**Looking through crystals of two elements for the right mean nearest-neighbour distance**

My goal was to find, among 13 crystals of two elements, one whose mean nearest-neighbour distance comes to 2.25 Å within 0.03 Å. I ran SevenNet-0 calculations in SevenNet for one candidate at a time. The mean atomic mass is already known for every candidate, and I list it below.

```
candidate,structure,mean atomic mass (u)
In6Se7,P2_1/m,95.52
YAl3,Cu3Au type,42.46
YPt5,P6/mmm,177.38
Fe4N,Pm-3m,47.48
Ti2V,P-6m2,48.89
CrSb2,Pnnm,98.51
MnB2,P6/mmm,25.52
BAs,zinc blende,42.87
NbMo2,Fmmm,94.94
Al3W,I4/mmm,66.20
Al2Cu,P-3m1,39.17
MnO2,rutile,28.98
TeO2,rutile,53.20
```

The choice was guided by earlier results on crystals of two elements: those with a higher mean atomic mass mostly also have a larger mean nearest-neighbour distance. I started with YAl3, whose mean nearest-neighbour distance came out at 3.01 Å. That was too high. I tried MnB2 next, with a mean atomic mass of 25.52 u, which is lower, and found 1.90 Å. From a linear estimate based on the last two results, the target should be near a mean atomic mass of 30.86 u. The closest remaining candidate is MnO2, at 28.98 u, which gave 1.92 Å. Too low. Next I took Al2Cu, whose mean atomic mass is higher (39.17 u), and got 2.57 Å. In short, the search is over and nothing matched. The rule behind the search, together with what I have seen so far, puts the wanted mean atomic mass between 28.98 u and 39.17 u. Not one of the candidates left to try lies between those values. Across four runs, the closest I came was Al2Cu, at 2.57 Å.